We want the biaxial strain in the (001) plane at which GaSb (zinc blende) has a maximum zone-centre phonon frequency without LO shift of 223.84 cm⁻¹. A tolerance of 0.50 cm⁻¹ is allowed. The runs use r2SCAN in VASP. The available settings are -2.4, -1.6, -0.8 and 0 %. No other values can be run.

First run: -0.8 %. Result: 228.05 cm⁻¹.

The result lies above the target. To see which way to move, we run at 0 %. The value there is 223.82 cm⁻¹.

That is close enough to 223.84 cm⁻¹. We stop here.

To hit 223.84 cm⁻¹ exactly, the setting would be about -0.004 %. This is an interpolation between the runs.